Width of the top valence band of BaAg2GeS4 (I-42m) as a function of uniaxial strain along z

At which uniaxial strain along z does the width of the top valence band of BaAg2GeS4 (I-42m) come to 1.18 eV, within a tolerance of 0.01 eV? This is established through calculations with PBE using the unnamed code. For this purpose, computations are limited to the values 0, +0.75, +1.5, +2.25 and +3 %.

An initial calculation at +1.5 % yields 1.22 eV. This value is too high, and a single run does not indicate in which direction to proceed. A second run is therefore made at 0 %, giving 1.29 eV. Drawing a straight line through the two most recent runs gives an estimate of about +2.36 %. Of the available settings, +2.25 % lies nearest, and the run there gives 1.18 eV. This agrees with the target within the tolerance, so no further calculation is required.